Determination of the share of Bi replaced by Sb that gives VAlBi (P3_112) a specified density

The search concerns VAlBi (P3_112) and asks which share of Bi replaced by Sb brings its density to 8.4 g/cm³, within 0.1 g/cm³. The answer is obtained from PET-OMat-S calculations in UPET 0.3.1. Calculations are available only at 0, 33.3, 66.7 and 100 %.

Initially, a run is made at 33.3 %. It returns 7.9 g/cm³. The value is lower than the target. To establish which way to proceed, a second calculation is performed at 66.7 %, which yields 7.2 g/cm³.

A straight line through the two most recent results suggests the target near 9 %. The closest available setting is at 0 %, and there the value is 8.5 g/cm³. This lies within the tolerance, and no further runs are required.